The aim was a lattice parameter b of 16.707 Å for Ba2SrTi3O9 (Cmmm), within 0.030 Å, by adjusting the pressure. All runs were PBE calculations in CP2K 2026.2. I should mention that I'm limited to 0, 5, 10 and 20 GPa, and runs at any other setting aren't possible.

A first calculation at 0 GPa came out at 17.005 Å.

Because pressure usually shortens the lattice parameters, a value that is too high tells you which side of the range to search. I therefore went to 10 GPa and got 16.699 Å.

That falls within the tolerance, so no further runs were needed.

Exactly 16.707 Å would, by interpolation between the runs, correspond to about 9.74 GPa.